Search over biaxial strain in the (100) plane for a wanted density of ReMoSe2S2 (Cm)

The aim was to find the biaxial strain in the (100) plane at which the density of ReMoSe2S2 (Cm) reached 7.614 g/cm³, within 0.010 g/cm³. Calculations with PBE+D3(BJ) in VASP were used to answer this. Only the settings -0.8, 0, +0.8 and +1.6 % were available for the runs.

The first run, at 0 %, gave 7.694 g/cm³.

The current value was too high, and stretching a crystal usually lowers its density. Accordingly, +0.8 % was chosen as the next setting. Its run gave 7.617 g/cm³.

This was within the tolerance of the target, and the search ended after two runs.